Which thickness of a film with (001) faces gives MnAu2 (I4/mmm) a maximum atomic spin moment of 3.777 μB, within 0.004 μB? Calculations with LDA in SIESTA 5.4.2 settle this. We pick the answer from 4.3, 8.7, 13 and 17.4 Å, because those are the only settings we can run.

Starting at 13 Å, we obtain 3.788 μB.

Since the value is too high and one point gives no direction, we add a run at 4.3 Å, which yields 3.973 μB.

Since that step goes the wrong way, we try 17.4 Å, on the other side, which gives 3.779 μB.

The result falls within the tolerance, and we stop after three runs.